We seek the biaxial strain in the (0001) plane for which the minimum direct gap of TiSiC2 (P6_3mc) equals 0.791 eV within 0.020 eV. The calculations are done with PBE using SIESTA. The set of possible settings was limited to -3, -2, -1 and 0 %.

We begin at 0 %. The result is 1.051 eV. Since the first setting lies at one end of the range, a result that is too high leaves only one side open. The search moves to -1 %. This run gives 0.931 eV. Fitting a straight line to the last two runs points to about -2.2 %. We take -2 % as the nearest option. The result is 0.802 eV. This value meets the target of 0.791 eV within the tolerance. The search is complete.